## Tuning the volume per atom of WSiC2 (P6_3mc) by strain along [11-20] under uniaxial stress

Exercise: at which strain along [11-20] under uniaxial stress does the volume per atom of WSiC2 (P6_3mc) reach 11.932 Å³, within 0.020 Å³? Calculations with PBE in VASP 6.6.1 answer this. The available settings are limited to -3, -1.5, 0, +1.5 and +3 %.

Run 1, at +1.5 %, gives 11.884 Å³. With the value too low and given that stretching a crystal usually gives it more volume, the search moves to +3 %. Result: 11.975 Å³. The search ends without a match: +1.5 % and +3 % are neighbouring settings whose results bracket 11.932 Å³, yet both miss the tolerance. Closest is +3 % (11.975 Å³). Linear interpolation places 11.932 Å³ at about +2.3 %.